## The formation energy across crystals of space group R3m that contain nitrogen: a search for one value

Our goal is a formation energy of -1.53 eV/atom, within 0.07 eV/atom, among 13 crystals of space group R3m that contain nitrogen. We compute the formation energy of one candidate after another with PBEsol in VASP.

Previous calculations supply the volume per atom for all candidates, which the table shows.

```
candidate    volume per atom (Å³)
Al3In2As3N2                  19.4
Si3GeSn2N8                   10.2
CaSnNCl                      20.3
Ga7P5N2                      17.5
TiTaCN                       10.2
Zr4N3                        13.5
Y2Sc2GaN5                    12.1
Y2AlInN4                     12.4
In5Sb3PN                     28.6
HfTi4C2N3                    10.0
Zr4HfCN4                     11.9
Sc2AlBN4                      9.0
Ga4InSb3N2                   22.1
```

Earlier results for crystals of space group R3m that contain nitrogen show that those with a larger volume per atom mostly have a higher formation energy. We use this to guide the choice.

The first candidate is Zr4HfCN4. It gives -1.78 eV/atom. We need a higher value, so we choose Y2AlInN4, with a larger volume per atom of 12.4 Å³. Its result is -1.11 eV/atom. Too high. A smaller volume per atom should help, so we try Y2Sc2GaN5 (12.1 Å³) and get -1.55 eV/atom. This crystal meets the requirement, and we end the search.